At which share of As replaced by P does the lattice parameter c of Al4SbAs3 (Amm2) reach 11.37 Å, within 0.02 Å? PBE calculations in Quantum ESPRESSO answer this. No setting other than 0, 33.3, 66.7 and 100 % can be run.

A first calculation at 0 % returns 11.71 Å.

Starting from an end of the range gave a value that was too high. All remaining settings lie on one side, and 33.3 % is next. The result is 11.60 Å.

Still short of the target after a step in the right direction. Going on to 66.7 % gives 11.48 Å.

The linear estimate from the last two runs is about 97 %. The closest setting available is 100 %, which gives 11.37 Å.

The result lies close enough to 11.37 Å, within the tolerance, and the search is complete.

The runs, in the order performed, are as follows.

| share replaced (%) | c (Å) |
|---|---|
| 0 | 11.71 |
| 33.3 | 11.60 |
| 66.7 | 11.48 |
| 100 | 11.37 |